Goal: among 11 crystals that contain molybdenum, a crystal with a maximum zone-centre phonon frequency without LO shift of 661.2 cm⁻¹ (within 20.0 cm⁻¹). Each candidate was run singly with SevenNet-0 in SevenNet.

Candidates, with their mean atomic mass already known:

| candidate | mean atomic mass (u) |
|---|---|
| VMo2Si5Ge (Cm) | 50.66 |
| ZrHfMo4N6 (P-3m1) | 61.46 |
| TiMo2Si2C5 (R3m) | 35.60 |
| W2MoN3 (Imm2) | 84.28 |
| HfNbCr2Mo4 (P4/mmm) | 94.90 |
| Cr3MoO8 (Cmmm) | 31.66 |
| Hf2MoN3 (P-3m1) | 82.49 |
| TaMo3C4 (Pm-3m) | 64.61 |
| MoTe2O9 (Cmmm) | 41.26 |
| ReMoO6 (P4mm) | 47.27 |
| CuRh2Mo2 (I4mm) | 92.25 |

For crystals that contain molybdenum, earlier results showed mean atomic mass and maximum zone-centre phonon frequency without LO shift moving in opposite directions: where the mean atomic mass was higher, the maximum zone-centre phonon frequency without LO shift was mostly lower. The candidates were chosen accordingly. Run 1 was on ReMoO6. The maximum zone-centre phonon frequency without LO shift came to 934.7 cm⁻¹. Since the value was too high, the next candidate needed a higher mean atomic mass. TaMo3C4, at 64.61 u, was run and gave 396.9 cm⁻¹. The last two results, joined by a straight line, placed the target near a mean atomic mass of 56.09 u. The nearest candidate left, ZrHfMo4N6 at 61.46 u, was run next and gave 662.5 cm⁻¹. That matched the target of 661.2 cm⁻¹ within the tolerance, and the search among crystals stopped here.